We calculate the surface energy of 14 films with (111) faces one by one with PET-OMat-S in UPET until one lands within 0.1 J/m² of 1.3 J/m². Earlier calculations supply the mean nearest-neighbour distance for every candidate. The table collects these values.

```
candidate   crystal structure    film  mean nearest-neighbour distance (Å)
MgZr3(111)         Cu3Au type   5.1 Å                                2.976
NiCu3(111)         Cu3Au type   8.2 Å                                2.501
Fe3Ge(111)         Cu3Au type   4.2 Å                                2.472
CuAu3(111)         Cu3Au type   6.9 Å                                2.795
Ir2P(111)        antifluorite   9.7 Å                                2.395
La3In(111)         Cu3Au type  14.7 Å                                3.485
NiW3(111)          Cu3Au type   4.5 Å                                2.618
AlCu3(111)         Cu3Au type   8.5 Å                                2.578
Co3Mo(111)         Cu3Au type   6.1 Å                                2.490
TiCo3(111)         Cu3Au type   6.1 Å                                2.507
SrF2(111)            fluorite   6.8 Å                                2.504
Cr(111)                   bcc   9.9 Å                                2.340
Ni3Si(111)         Cu3Au type   4.0 Å                                2.429
MnNi3(111)         Cu3Au type   8.1 Å                                2.487
```

Within films with (111) faces, a larger mean nearest-neighbour distance mostly means a lower surface energy, as earlier results show. This trend steers the selection.

1. The first candidate is MnNi3(111), with a surface energy of 2.1 J/m².
2. To bring the value down, we pick a crystal with a larger mean nearest-neighbour distance, NiW3(111) at 2.618 Å. It gives 2.7 J/m².
3. NiW3(111) breaks the rule of thumb and moves the value away from the target. Other factors besides mean nearest-neighbour distance clearly matter, so the search proceeds. To bring the value down, we pick a crystal with a larger mean nearest-neighbour distance, MgZr3(111) at 2.976 Å. It gives 1.3 J/m².

That value meets the target, which identifies this crystal and ends the search.